Selection by elastic constant C13 from crystals that contain carbon

The search covers 11 crystals that contain carbon. Elastic constant C13 is calculated successively with PET-MAD-S 1.6 in UPET until a value within 5.0 GPa of 61.3 GPa is found.

For each candidate, the formation energy from earlier calculations is listed below.

| candidate | formation energy (eV/atom) |
|---|---|
| Zr6AlSiC4 (P-6m2) | -0.9200 |
| HfNb4C2N3 (R3m) | -1.1295 |
| HfTi4NbC6 (P3m1) | -0.9990 |
| Ti4AlSbC2 (P-6m2) | -0.8185 |
| TiWC (R3m) | -0.5069 |
| NbMo3C2N2 (P3m1) | -0.4169 |
| Li6SeC (P-6m2) | -0.3122 |
| Zr3Nb2C5 (I4/mmm) | -0.9016 |
| LaAl3C3 (P6_3/mmc) | -0.3099 |
| GePb6C5 (R3) | 1.3021 |
| HfTiPC (P3m1) | -1.0088 |

Earlier results for crystals that contain carbon show that those with a higher formation energy mostly have a lower elastic constant C13. This guides the choice of candidates.

Zr6AlSiC4 is calculated first. Result: 89.0 GPa. Since the value is above the target, TiWC is chosen for its higher formation energy (-0.5069 eV/atom). Result: 153.3 GPa. For TiWC, the deviation from the target increased despite the trend in formation energy. The rule of thumb does not hold in every case. Since the value is above the target, LaAl3C3 is chosen for its higher formation energy (-0.3099 eV/atom). Result: 63.8 GPa. Search complete: this crystal meets 61.3 GPa.